The question here is at which strain along [001] under uniaxial stress the volume per atom of InAs (zinc blende) comes within 0.020 Å³ of 28.594 Å³. I answered it with r2SCAN calculations in the unnamed plane-wave code. Calculations are possible at -2.4, -1.2, 0, +1.2 and +2.4 % only, and at no other setting.

The first run, at −1.2 %, gives 28.390 Å³.

The current value is too low. From physics, stretching a crystal usually gives it more volume. The next setting is therefore 0 %, and there the value is 28.489 Å³.

Taking the last two runs and joining them by a straight line gives about +1.3 % for the target. Running +1.2 %, the closest available, gives 28.595 Å³.

This is within the tolerance, so I ended the search here.